The aim is to find, among 11 crystals of space group P2, a crystal whose effective electron mass is 0.64 mₑ, to within 0.08 mₑ. Candidates are calculated one after the other using PBE in GPAW 26.7.0.

From earlier calculations, the candidates have the following values of band gap.

| candidate | band gap (eV) |
|---|---|
| MgZnTe2O8 | 1.0 |
| ZrHfGe2O8 | 3.3 |
| TiSiSe4 | 0.5 |
| HfSiGeSe6 | 0.7 |
| SiSnCO6 | 2.5 |
| HfSiSnO6 | 3.4 |
| MgCdMo2O8 | 2.4 |
| Zr3SiGe2O12 | 4.4 |
| SiGe2SnO8 | 1.8 |
| Lu2TaNbO8 | 3.6 |
| Zr2TiSi3O12 | 4.1 |

Among crystals of space group P2, a larger band gap has mostly gone with a larger effective electron mass in earlier results. That is a useful guide for picking the next candidate.

First up is HfSiSnO6, with a result of 0.83 mₑ.

That is too high, so the next candidate has a smaller band gap: ZrHfGe2O8, with 3.3 eV. It gives 0.64 mₑ.

The result falls within the tolerance, so this crystal is the answer and no more candidates need checking.